There are 11 candidates, all of them crystals that contain aluminium. We want one with a bulk modulus of 172.3 GPa, accurate to 5.0 GPa. The calculations use PBEsol, run in the unnamed code. The table lists the formation energy of each candidate. These values come from earlier calculations.

```
candidate,structure,formation energy (eV/atom)
Al4Co2RhRu,I4/mmm,-0.75
YSc2AlN4,Cm,-1.69
AlInO3,Cm,-2.21
LaYAl2O6,P4/mmm,-3.34
Al2O3,R-3,-3.03
Al5InP6,Pmm2,-0.51
ScAlN2,R-3m,-1.64
Al2GaCd3Bi3Te3,Cm,-0.14
AlNiCuIr,Pmmm,-0.38
Al3Cu,C2/m,-0.05
Al3B2AsP4,R3m,-0.17
```

Among crystals that contain aluminium, a higher formation energy mostly goes with a lower bulk modulus. This is known from earlier results. It helps us choose the next candidate.

The first candidate is Al2O3. Its bulk modulus comes out as 197.4 GPa.

Too high. Next comes AlInO3, with a higher formation energy of -2.21 eV/atom. It yields 174.1 GPa.

The value matches the target within the tolerance. This crystal is the one sought, found after two runs.